Which of these 9 crystals that contain phosphorus comes to a Debye temperature of 400.6 K within 9.0 K? Candidates are taken one at a time, with PET-OMat-S calculations in UPET 0.3.1. Earlier calculations give the following values of mean nearest-neighbour distance for the candidates.

| candidate | structure | mean nearest-neighbour distance (Å) |
|---|---|---|
| Al4In2P5N | Cm | 2.2690 |
| GaIn2Sb2P | Imm2 | 2.5998 |
| In5As2P3 | R3m | 2.5993 |
| AlGaIn2P4 | Pmm2 | 2.4439 |
| GaInP2 | P-4m2 | 2.4499 |
| Ca3Ag3AsP2 | P3 | 2.7926 |
| Ga3In3As4P2 | Cm | 2.4924 |
| AlGaPN | Pmm2 | 2.0831 |
| CoReP | Pnma | 2.2248 |

Earlier results for crystals that contain phosphorus show that those with a larger mean nearest-neighbour distance mostly have a lower Debye temperature, which guides the choice here.

Starting with AlGaPN: 552.3 K. Too high. Moving to a larger mean nearest-neighbour distance, we try AlGaIn2P4 (2.4439 Å), which gives 355.1 K. Too low. Moving to a smaller mean nearest-neighbour distance, we try Al4In2P5N (2.2690 Å), which gives 395.0 K. This crystal meets the target of 400.6 K, so no further candidates need checking.